Screening crystals of space group Imm2 for a crystal with a given Fermi velocity

Target: a Fermi velocity of 2.6 ×10⁵ m/s, with a tolerance of 0.1 ×10⁵ m/s. Candidates: 10 crystals of space group Imm2. Each is calculated in turn with PBE in CP2K.

We start from the mean nearest-neighbour distance of each candidate, known from earlier calculations:

```
candidate,mean nearest-neighbour distance (Å)
VNiPt,2.609
NbVP2,2.450
Ta2CN,2.227
Ti2CN,2.162
Nb2AsP,2.568
TaNbP2,2.538
TaWC2,2.200
AlWMo,2.672
NbW2Mo,2.761
TaMoC2,2.199
```

Among crystals of space group Imm2, a larger mean nearest-neighbour distance has mostly gone with a higher Fermi velocity in earlier results, and this guides which candidate we try.

For AlWMo, the first crystal calculated, the Fermi velocity is 4.9 ×10⁵ m/s. That result is too high, so a crystal with a smaller mean nearest-neighbour distance comes next: TaWC2, whose mean nearest-neighbour distance is 2.200 Å. It gives 3.3 ×10⁵ m/s. The last value is too high. A smaller mean nearest-neighbour distance points to Ti2CN, at 2.162 Å, which gives 2.6 ×10⁵ m/s. This crystal meets the target, and the search ends after three runs.